Calculations with PBE+U in VASP were made for one candidate after another, to find among 14 crystals that contain gallium one with a formation energy of -0.412 eV/atom within 0.080 eV/atom.

Before the search, the volume per atom of each candidate was known from earlier calculations. The values were these.

| candidate | structure | volume per atom (Å³) |
|---|---|---|
| MnGaNiO4 | Imma | 10.9 |
| GaNiBO4 | Pnma | 9.3 |
| RbMnGaO4 | Imm2 | 18.4 |
| Eu7Ga12InCo4 | P4/m | 22.0 |
| RbCrGaO4 | Imm2 | 18.1 |
| Eu2Al2GaGe4 | Cmce | 21.3 |
| Gd2MnGa8 | P4/mmm | 19.1 |
| GaCo2O4 | I4_1/amd | 10.5 |
| SrGaFeO4 | Pnma | 11.6 |
| GaCoF5 | Cmcm | 13.0 |
| Gd3Ga5Pt2Ge4 | Immm | 19.5 |
| GdAlGa2 | R-3m | 19.9 |
| GaFeNiO4 | Imma | 10.7 |
| Eu2ZnGa6Pb4 | I4/mmm | 26.2 |

Earlier results for crystals that contain gallium had shown that those with a larger volume per atom mostly had a higher formation energy. This guided the choice of candidates.

The first candidate, GdAlGa2, gave a formation energy of -0.493 eV/atom.

The value lay below the target. Eu2Al2GaGe4, with a larger volume per atom of 21.3 Å³, was calculated next and gave -0.359 eV/atom.

This crystal was the one sought, and no further candidates were examined.